The aim is to determine at which biaxial strain in the (001) plane the band gap of Al2InN3 (Cmc2_1) reaches 1.98 eV, within 0.02 eV. This is addressed with calculations at the PBEsol level in Quantum ESPRESSO. Structural relaxation had been performed separately, with r2SCAN, before the values reported here were computed. Calculations are available only at -2, -1, 0, +1 and +2 %.

Starting at 0 %, the calculation gives 2.24 eV. The value lies above the target, but with only one point the direction in which to proceed is undetermined. A run at -1 % gives 2.35 eV. The last two results, joined by a straight line, point to about +2.4 %. The nearest available setting is used, at +2 %, and gives 1.98 eV. The result meets the target of 1.98 eV within the tolerance, so the search stops after three runs.